I want to find the pressure at which PbTe (rock salt) has a band gap of 0.657 eV, within 0.004 eV. For this, I run rev-vdW-DF2 calculations in CP2K 2026.2. The protocol allows runs at 0, 0.5, 1 and 2 GPa and at no other settings.

I begin with a run at 0.5 GPa and obtain 0.639 eV. With the value below the target and only one run done, I probe at 0 GPa. The result is 0.659 eV. That meets the target of 0.657 eV within the tolerance, and the search ends after two runs.